We run VASP 6.6.1 with PBE at several values of the strain along [001] under uniaxial stress until the mean nearest-neighbour distance of Ni3Ag3Sn2 (Pmm2) lies within 0.0008 Å of 2.6833 Å. Runs are possible only at -1.6, -0.8, 0, +0.8 and +1.6 %, and the search therefore stays within this set.

The first run, at 0 %, gives 2.6877 Å.

This is too high, and one run does not show which way to go, so we make a second run at −1.6 %. It gives 2.6968 Å.

From a linear estimate through the last two points, the target lies at about +0.77 %. At the nearest setting, +0.8 %, we find 2.6838 Å.

This is close enough to the target of 2.6833 Å, and the protocol ends after three runs.